### Control of the volume per atom of MnGaCo2 (Heusler) by pressure

The question was at which pressure the volume per atom of MnGaCo2 (Heusler) comes to 11.68 Å³, within 0.05 Å³. We answered it with MACE-MPA-0 calculations in MACE 0.3.16. The calculations are limited to 0, 4, 8 and 12 GPa.

The starting point was 0 GPa, which gave 11.84 Å³. So far the result is too high. It is known that pressure lowers the volume per atom. The search therefore moves to 8 GPa. There the value is 11.35 Å³. A straight line through the last two runs reaches the target at about 2.6 GPa. The nearest available setting is 4 GPa, which gave 11.58 Å³. No available setting meets the tolerance. The results for 0 GPa and 4 GPa, two adjacent settings, lie on either side of 11.68 Å³. The better of these is 4 GPa, giving 11.58 Å³. Interpolating linearly between them, the target would be reached at about 2.5 GPa.

The table below lists all runs described above in the order in which they were performed.

```
pressure (GPa),volume per atom (Å³)
0,11.84
8,11.35
4,11.58
```